Take 12 crystals that contain lanthanum. We look for a volume per atom of 18.353 Å³, with a tolerance of 0.600 Å³. We calculate one crystal after another with PBE in CP2K 2026.2. Before any run, we have the mean atomic mass of each candidate. It is listed below.

| candidate | mean atomic mass (u) |
|---|---|
| NaLaS2 (R-3m) | 56.51 |
| LaMgHg2 (Heusler) | 141.10 |
| LaMn2Ge2 (I4/mmm) | 78.81 |
| CsLaSi4 (Pmmm) | 64.03 |
| La2VMoN4 (P-6m2) | 60.09 |
| LaNbO4 (P-4m2) | 49.30 |
| La2TaAlO7 (Cmmm) | 54.34 |
| LaSc2 (cubic Laves) | 76.27 |
| LaVGe3 (P6_3/mmc) | 81.55 |
| LaOF (P4/nmm) | 57.97 |
| LaIr2Si2 (I4/mmm) | 115.90 |
| LaCo2Si2 (I4/mmm) | 62.59 |

Earlier results give us a hint for crystals that contain lanthanum. Those with a higher mean atomic mass mostly have a larger volume per atom as well. We let this guide the choice. We calculate LaVGe3 first and get 19.893 Å³. That is too high. So we want a crystal whose mean atomic mass is lower. We take LaMn2Ge2, with a mean atomic mass of 78.81 u. It gives 18.585 Å³. This meets 18.353 Å³ within the tolerance. So the search has found its crystal.